**Search over biaxial strain in the (100) plane for a target minimum direct gap in Ca2SiO4 (I4/mmm)**

We have been determining, by calculation with PBE0 in the unnamed plane-wave code, which biaxial strain in the (100) plane gives Ca2SiO4 (I4/mmm) a minimum direct gap of 7.649 eV to within 0.008 eV. The calculations could only be carried out at -1, 0, +1 and +2 %, so the answer has to be read from these settings.

Our starting point was -1 %, where the calculation gave 7.732 eV. Since the first result was too high and had come from a setting at the edge of the range, every remaining candidate lay on a single side of it. The search moved to 0 %, and this run gave 7.709 eV. From a linear estimate based on the last two runs we expected the target at about +2.6 %, so we ran at +2 %, the closest setting available, and obtained 7.632 eV. Since the results at 0 % and +2 % bracket the target, the next run was placed at +1 %, in between, and gave 7.673 eV. The settings +1 % and +2 % are neighbours, and the target of 7.649 eV lies between their results, yet both miss it by more than the tolerance allows. The closest result came from +2 %, at 7.632 eV, and a linear interpolation suggests the target would be reached at about +1.6 %.